A search was made among 9 crystals of space group P4/nmm for a degree of spin polarisation near the Fermi level of 57 %, within 2 %, with each candidate calculated in turn using PBE in Quantum ESPRESSO 7.5.

Earlier calculations had already provided the volume per atom for each candidate, as shown below.

```
candidate  volume per atom (Å³)
MnAlGe                     14.9
LaCoSi                     20.1
CaMnSi                     20.0
LiFeAs                     14.6
NiCu                       11.4
LaCrPO                     17.7
CoCu                       11.4
CrBiPO                     17.1
CoAg                       14.5
```

Earlier results for crystals of space group P4/nmm showed that those with a larger volume per atom mostly had a lower degree of spin polarisation near the Fermi level, and this guided the choice of candidates.

LiFeAs was calculated first, and its degree of spin polarisation near the Fermi level was found to be 47 %. As the value fell short of the target, the next candidate was NiCu, whose volume per atom was smaller at 11.4 Å³. The result was 64 %. The value lay above the target, so the search moved to a larger volume per atom. For CoAg, with 14.5 Å³, the calculation gave 57 %. This crystal satisfied the requirement of 57 %, and the search closed after three runs.